Tuning the lattice parameter b of H9C14NO (P2_1/c) by pressure

Which pressure gives H9C14NO (P2_1/c) a lattice parameter b of 6.95 Å, within 0.04 Å? Runs with optPBE-vdW in VASP 6.6.1 settle it. Calculations can be done at 0, 1.5, 3, 4.5 and 6 GPa and at no other setting.

Starting at 4.5 GPa gives 6.27 Å. So far the result is too low. Because pressure usually shortens the lattice parameters, the search moves to 3 GPa, which gives 6.41 Å. The step helped but not enough. Going further, to 1.5 GPa, gives 6.60 Å. The last two results, joined by a straight line, hit the target at about −1.3 GPa. A run at 0 GPa, the nearest setting, gives 6.96 Å. That result is close enough to 6.95 Å. The search stops after four runs.